**Selecting among crystals of four elements by effective electron mass**

Among 10 crystals of four elements, one with an effective electron mass of 0.325 mₑ, to within 0.040 mₑ, is sought. Each candidate is calculated in turn with PBEsol in Quantum ESPRESSO 7.5.

Earlier calculations provide the band gap of all candidates. They are listed here.

```
candidate   structure  band gap (eV)
HfCd2SiO6          Cm          1.953
NaAgRe2O8         I-4          2.344
Al2BSbP2         P3m1          0.676
YGa2InO6           R3          2.514
Cs2HgS2O6        R-3m          1.525
MgScGaO4          R3m          3.254
LaYBr3Cl3         P-6          3.421
Al4Ga2As5P         Cm          1.034
Si6GeCO16         P-4          5.311
Ca2ZrHfO6       Fm-3m          3.490
```

Earlier results for crystals of four elements show that those with a larger band gap mostly have a larger effective electron mass. This trend guided the choice of candidates.

1. First, Si6GeCO16 is calculated: 0.654 mₑ.
2. The result exceeds the target. Ca2ZrHfO6, whose band gap is smaller at 3.490 eV, follows and gives 0.507 mₑ.
3. By a straight line through the two latest results, the target lies near a band gap of 1.235 eV. The nearest remaining candidate is Al4Ga2As5P, with 1.034 eV, which gives 0.188 mₑ.
4. A straight line through the last two points suggests a band gap of about 2.089 eV, so HfCd2SiO6, with 1.953 eV, is next. It gives 0.315 mₑ.

This is the crystal sought. The search took four runs.